To find a crystal among 8 crystals that contain gallium whose maximum zone-centre phonon frequency without LO shift is 212 cm⁻¹, within 20 cm⁻¹, we run PBE calculations in Quantum ESPRESSO 7.5 for one candidate at a time. The table below lists the bulk modulus of each candidate, taken from earlier calculations.

```
candidate         bulk modulus (GPa)
GaIn2Sb3 (I-4m2)               39.23
AlGa2As2P (P3m1)               67.84
AlGa2P2N (Imm2)                98.80
GaInN2 (P3m1)                 139.69
YAlGaN3 (Cm)                  155.06
GaP (R-3m)                     69.80
GaP (wurtzite)                 76.44
Ga4BiSb3 (P-4m2)               39.91
```

The choice is guided by a trend seen in earlier results for crystals that contain gallium: a higher bulk modulus mostly comes with a higher maximum zone-centre phonon frequency without LO shift.

The first candidate is GaP (wurtzite), and its maximum zone-centre phonon frequency without LO shift comes out as 355 cm⁻¹. Being above the target, this points to a lower bulk modulus, so we try Ga4BiSb3 at 39.91 GPa. It yields 208 cm⁻¹. The result agrees with 212 cm⁻¹ within the tolerance, so this is the crystal that was sought.